Calculations with PBEsol in the unnamed code, one candidate at a time, look for a refractive index of 3.405 within 0.030 among 12 crystals that contain nitrogen. Each candidate's band gap is already known from earlier calculations:

<table>
<tr><th>candidate</th><th>band gap (eV)</th></tr>
<tr><td>Ge2SiN4 (Cc)</td><td>2.6</td></tr>
<tr><td>Li5NCl2 (R-3m)</td><td>2.0</td></tr>
<tr><td>ScAl2N3 (P6_3mc)</td><td>3.2</td></tr>
<tr><td>Si5GeN8 (I-4)</td><td>3.6</td></tr>
<tr><td>ScAl2InN4 (P3m1)</td><td>1.6</td></tr>
<tr><td>Cd2SiGeN4 (I-4)</td><td>1.3</td></tr>
<tr><td>Si2GeN4 (P1)</td><td>3.7</td></tr>
<tr><td>GeN2 (Pa-3)</td><td>2.3</td></tr>
<tr><td>Ge3N4 (P31c)</td><td>2.2</td></tr>
<tr><td>Ta2ZnCd3N6 (C2/m)</td><td>0.9</td></tr>
<tr><td>Sc3Ga2InN6 (C2/m)</td><td>1.6</td></tr>
<tr><td>ZrSi2N4 (R3m)</td><td>2.1</td></tr>
</table>

Previous results for crystals that contain nitrogen mostly pair a larger band gap with a lower refractive index, and candidates are chosen accordingly.

The first candidate, GeN2, gives 2.726.

Below the target, so a smaller band gap is tried next. Cd2SiGeN4, at 1.3 eV, gives 2.501.

Against the rule of thumb, the result for Cd2SiGeN4 moved away from the target. Band gap alone does not decide it. Search continues. Since the result falls short, the next pick has a smaller band gap: Ta2ZnCd3N6 at 0.9 eV, yielding 3.413.

Match found after three runs: this crystal meets 3.405 within tolerance.